Search among films that contain tellurium for a given electron affinity

Target: an electron affinity of 3.506 eV ± 0.010 eV. Candidates: 8 films that contain tellurium. Method: HSE06, the unnamed code, one candidate per run.

For each candidate, the band gap is already available from previous calculations, as follows.

```json
[
  {"candidate": "Sc6TeO12(11-20)", "crystal structure": "R-3", "film": "9.2 Å", "band gap (eV)": 4.659},
  {"candidate": "Sn2Te5(100)", "crystal structure": "C2/m", "film": "11.7 Å", "band gap (eV)": 1.350},
  {"candidate": "MgHgTe2(110)", "crystal structure": "I-42d", "film": "11.4 Å", "band gap (eV)": 2.084},
  {"candidate": "Mg2CdHgTe4(11-20)", "crystal structure": "P3m1", "film": "9.2 Å", "band gap (eV)": 2.355},
  {"candidate": "ZnTe(11-20)", "crystal structure": "P6_422", "film": "7.1 Å", "band gap (eV)": 1.327},
  {"candidate": "Zn2Cd3Te3S2(11-20)", "crystal structure": "R3m", "film": "6.4 Å", "band gap (eV)": 2.471},
  {"candidate": "Ag2GeTeS2(100)", "crystal structure": "Imm2", "film": "4.1 Å", "band gap (eV)": 2.385},
  {"candidate": "Ag2SnTe2Se(010)", "crystal structure": "Cmc2_1", "film": "13.4 Å", "band gap (eV)": 0.999}
]
```

Earlier results for films that contain tellurium show that those with a larger band gap mostly have a smaller electron affinity. This guides the choice of candidates.

The calculation of Mg2CdHgTe4(11-20), as first candidate, yields 3.565 eV. The result exceeds the target. The next candidate therefore has a larger band gap: Zn2Cd3Te3S2(11-20) (2.471 eV), which gives 3.503 eV. The crystal sought has thus been found, and the search is complete.